For GeO2 (rutile), the task is to find the biaxial strain in the (001) plane at which the density comes to 6.22 g/cm³, give or take 0.01 g/cm³. The runs were done with r2SCAN in the unnamed code. Keep in mind that we can only run the calculations at 0, +0.8, +1.6 and +2.4 %, so the answer has to be one of those settings.

A first run at +0.8 % gives 6.15 g/cm³.

The current result is too low, and stretching a crystal usually lowers its density. Putting those two together, the next setting to try was 0 %. It gave 6.22 g/cm³. Since this is within the tolerance, the search is finished, with two runs in total.